## Biaxial strain in the (111) plane as a means to set the in-plane stress of CeO2 (fluorite)

This section finds the biaxial strain in the (111) plane at which CeO2 (fluorite) has an in-plane stress of 2.46 GPa, within 0.50 GPa. The runs use PBEsol in VASP. The calculations cover only the settings -2, -1, +1 and +2 %.

Starting at -1 %, the value is -2.70 GPa.

The next run uses +1 % and gives 2.41 GPa. This choice follows from the last result, which was too low, and from the fact that more stretching needs more tensile stress.

That is within the tolerance, so no further run is needed.